The minimum direct gap of MgZnSeS (P3m1) as a function of biaxial strain in the (0001) plane

At what biaxial strain in the (0001) plane would the minimum direct gap of MgZnSeS (P3m1) reach 1.53 eV, within 0.01 eV? Calculations with PBE in FLEUR were used to find out. Only a fixed set of settings was available for the simulations: -1.5, 0, +1.5 and +3 %.

A first calculation at +1.5 % yielded 1.63 eV.

The value was above the target, but one run gave no direction, so the next was made at 0 %, giving 1.66 eV.

Moving away from the target prompted a turn to +3 %, giving 1.53 eV.

This result fell within the tolerance, so no further runs were needed. In all, the search took three runs.

For reference, the runs appear below in the sequence in which they were performed.

| strain (%) | minimum direct gap (eV) |
|---|---|
| 1.5 | 1.63 |
| 0 | 1.66 |
| 3 | 1.53 |